At which pressure does the mean nearest-neighbour distance of Rh (fcc) come to 2.625 Å, within 0.002 Å? This is determined with LDA in Quantum ESPRESSO 7.5. Calculations are available only at 0, 3, 6 and 12 GPa.

The calculation at 3 GPa comes first and gives 2.648 Å. The current value is too high, and pressure usually brings the atoms closer together. Accordingly, 6 GPa is tried next and yields 2.641 Å.

A linear estimate from the last two runs puts the target at about 12.9 GPa. The nearest setting available is 12 GPa, which gives 2.626 Å. The result matches the target of 2.625 Å within tolerance, and no further runs are needed.